## Tuning the minimum direct gap of Zn5Te4Se (Cm) through the strain along [001] under uniaxial stress

Calculations with LDA in SIESTA 5.4.2 are used to find the strain along [001] under uniaxial stress at which Zn5Te4Se (Cm) has a minimum direct gap of 1.12 eV, to within 0.01 eV. At settings other than 0, +1, +2 and +3 %, no runs could be done.

Starting at 0 % gives a value of 1.14 eV. With the first run at the limit of the range and its value too high, only the settings on the far side were left to try. +1 % came next and gave 1.09 eV. The search ended without a match. Between the adjacent settings 0 % and +1 % the result passes 1.12 eV, but neither setting is within the tolerance. The best is 0 %, with 1.14 eV, and a straight line between the two points reaches the target at about +0.4 %.